A screen of crystals that contain oxygen for a chosen minimum direct gap

Among 13 crystals that contain oxygen, one with a minimum direct gap of 3.149 eV, within 0.200 eV, was searched for by calculating candidates one by one with PBE0@PBE in GPAW 26.7.0. Each structure had been relaxed with PBE+D3(BJ) before the present calculations. For every candidate, the mean atomic mass is available beforehand, as listed below.

```
candidate         mean atomic mass (u)
SnO2 (P6_3mc)                       50
AlOF (Pmmn)                         21
LiIO4 (I4_1/a)                      33
ZnPb3O4 (P4mm)                      94
Na2SnH6O6 (R-3)                     18
ZrCdBr2O2 (P4mm)                    66
Mg2H2O3 (P-3m1)                     14
ZrMo2O8 (P-3m1)                     37
SnPb3O4 (Pm)                       101
MgSnO2 (P2_1/m)                     44
AgBiH4O4 (P2/m)                     38
LiHO (P2_1/m)                        8
Zn2SO4 (P2/c)                       32
```

For crystals that contain oxygen, earlier results indicate that the minimum direct gap is mostly smaller where the mean atomic mass is higher. This served as a guide in the search.

1. For ZrMo2O8, the first candidate, the calculated minimum direct gap is 5.690 eV.
2. Being too high, the value calls for a higher mean atomic mass. For ZnPb3O4, with 94 u, the result is 3.462 eV.
3. With the value above the target, we turned to SnPb3O4, whose mean atomic mass is higher at 101 u, giving 3.012 eV.

No other candidates were needed, because this crystal meets the target of 3.149 eV within the tolerance.